At what biaxial strain in the (001) plane does the band gap of ZrO2 (P4_2/nmc) come to 4.0 eV, within a tolerance of 0.1 eV? Calculations with r2SCAN+SOC in the unnamed plane-wave code are used to find out. For this question the available runs cover -3, -1.5, 0, +1.5 and +3 % only.

At 0 %, the starting point, the calculation yields 4.6 eV.

Since the result is too high and one run cannot indicate the direction, -3 % is tried next, with the result 4.8 eV.

The last step went the wrong way, so the next run is at +1.5 %, on the other side, and gives 4.3 eV.

A straight line through the last two runs reaches the target at about +4.2 %. The nearest available setting is +3 %, which gives 4.0 eV.

The value is close enough to the target of 4.0 eV, which ends the search after four runs.